### Strain along a shortest lattice vector under uniaxial stress as a means of adjusting the band gap of HfS2 (single layer)

The aim was to find the strain along a shortest lattice vector under uniaxial stress that brings the band gap of HfS2 (single layer) to 1.332 eV, within 0.005 eV. The calculations used PBE in FLEUR. Calculations are available only at -2, -1, 0, +1 and +2 %.

At -1 %, the first calculation gave 1.215 eV. The result fell short of the target. A second run at 0 % was needed to see which way to move, and it gave 1.308 eV. The last change moved toward the target but fell short. A run further on, at +2 %, gave 1.334 eV. This meets the tolerance. In total, the search required three runs.

The table that follows reports each run in the order of calculation.

```
strain (%)  band gap (eV)
-1                  1.215
0                   1.308
2                   1.334
```